For GaSb (zinc blende), we seek the share of Sb replaced by P giving a density of 5.1 g/cm³, with a tolerance of 0.1 g/cm³, from PBE calculations carried out in GPAW 26.7.0. Calculations are available only at 0, 25, 50, 75 and 100 %.

Starting at 0 %, we obtain 5.3 g/cm³. At the extreme setting the first result was too high, which leaves settings on one side only. The next run, at 25 %, gave 5.1 g/cm³. This result lies within the tolerance, which ends the search after two runs.